# Finding the pressure that gives LiZnSb (P6_3mc) a set lattice parameter a

The lattice parameter a of LiZnSb (P6_3mc) depends on the pressure. We look for the setting that gives 4.401 Å, within 0.007 Å. Each run uses PBE in VASP 6.6.1. Only a fixed set of settings is available: 0, 1.5, 3 and 6 GPa.

The search starts at 0 GPa, with a result of 4.462 Å. Our current result is too high. Because pressure usually shortens the lattice parameters, we choose 3 GPa next. That run gives 4.384 Å. The target lies between the results at 0 GPa and 3 GPa. So we try 1.5 GPa, between the two. It gives 4.421 Å. Two neighbouring settings, 1.5 GPa and 3 GPa, enclose the target of 4.401 Å. Still, both results miss the tolerance, and no setting lies between them. We take 3 GPa as the closest, at 4.384 Å. The straight-line estimate for the target is about 2.3 GPa.